Which share of Se replaced by S gives InCuSe2 (I-42d) the right bulk modulus

The question here is at which share of Se replaced by S the bulk modulus of InCuSe2 (I-42d) reaches 72.77 GPa, within 0.60 GPa. We'll answer it with PBEsol calculations in the unnamed plane-wave code. Keep in mind that the choices are 0, 25, 50, 75 and 100 %. We can't do a run at any other setting.

We start at 25 % and get 66.10 GPa.

The value is below the target, but one run doesn't tell us which way to move. At 75 % we get 72.61 GPa.

This is close enough to 72.77 GPa, within the tolerance, so the search is done after two runs.